### Adjustment of pressure for a prescribed lattice parameter c of Zn4SeS3 (P3m1)

Sought: the pressure that gives Zn4SeS3 (P3m1) a lattice parameter c of 12.541 Å, within 0.007 Å. All runs were made with Stillinger-Weber in LAMMPS 22 Jul 2025. No settings other than 0, 1.5, 3 and 4.5 GPa were considered in the calculations.

At 0 GPa, the first run yields 12.644 Å. The next run used 3 GPa, which gave 12.541 Å. This setting was chosen on the side indicated by physics, since pressure usually shortens the lattice parameters and the preceding value was too high. The target 12.541 Å is thereby reached within the tolerance, and no further runs were made.